Finding the share of S replaced by Se at which Li2S (antifluorite) attains a chosen longitudinal speed of sound

Using PBEsol in VASP, I searched for the share of S replaced by Se at which the calculated longitudinal speed of sound of Li2S (antifluorite) equals 5.3 km/s to within 0.1 km/s. Calculations can be carried out only at the following settings: 0, 25, 50, 75 and 100 %.

The first run, at 0 %, gave 7.2 km/s. Starting from an extreme setting gave a value that was too high. With every remaining setting on one side, 50 % was tried next, and the result was 5.8 km/s. A linear estimate from the last two runs places the target near 68 %. I therefore ran at 75 %, the closest setting available, and obtained 5.3 km/s. This is close enough to 5.3 km/s to fall within the tolerance, so no further runs were needed.